### Finding the strain along [0001] under uniaxial stress that gives La2SO2 (P-3m1) a set minimum direct gap

The question is which strain along [0001] under uniaxial stress brings the minimum direct gap of La2SO2 (P-3m1) to 3.466 eV, within 0.020 eV. Each run uses LDA in CP2K. All crystal structures had first been relaxed with PBEsol. The search is limited to runs at -2.4, -1.2, 0, +1.2 and +2.4 %.

At 0 %, the result is 3.315 eV. Too low so far. With a single run the direction is unknown, so -1.2 % is tried next: 3.396 eV. A straight line through the last two runs reaches the target at about -2.2 %. The nearest available setting, -2.4 %, gives 3.475 eV. That meets the target of 3.466 eV within tolerance. The search stops here, after three runs.